Tuning the density of CoNi3Ge4 (Pm) by biaxial strain in the (001) plane

At which biaxial strain in the (001) plane does the density of CoNi3Ge4 (Pm) reach 8.641 g/cm³, within 0.010 g/cm³? This is answered here by calculations with PBEsol in VASP 6.6.1. For reference, the available settings are -3.6, -2.4, -1.2 and 0 %, and no others.

We begin at −1.2 %, which gives 8.477 g/cm³. The value so far is too low. Since stretching a crystal usually lowers its density, the next run moves to −3.6 %, which gives 8.647 g/cm³. With 8.647 g/cm³ at −3.6 %, the target is met.